We search 14 crystals of three elements for one with an effective electron mass of 0.164 mₑ (to within 0.020 mₑ), calculating candidates one by one with WC in SIESTA.

From earlier calculations, the candidates have the following values of minimum direct gap.

```
candidate,minimum direct gap (eV)
Sr2SnO4 (I4/mmm),2.8
LaLuO3 (I4/mcm),2.3
Na4HgSb2 (R-3m),0.9
Sc2GaN3 (I4/mmm),0.4
In6AsP5 (C222),0.4
SnC2O6 (C2),2.8
Zr3Hf3N8 (R-3m),0.8
Zn5Se4S (I-4m2),1.4
BaBrF (P4/nmm),5.1
K4LiF5 (R-3m),6.2
Na2SiO3 (Cmc2_1),4.2
Li8PbO6 (R-3),2.3
Mg5Cd3Se8 (P222),1.8
KNa2Cl3 (Immm),5.0
```

In earlier results for crystals of three elements, candidates with a larger minimum direct gap were mostly those with a larger effective electron mass. This informs which one we try next.

Zn5Se4S comes first, and its effective electron mass is 0.105 mₑ. Since the value falls short, we try Mg5Cd3Se8, whose minimum direct gap is larger at 1.8 eV. It gives 0.151 mₑ. This crystal fits the search, and no further candidates need to be checked.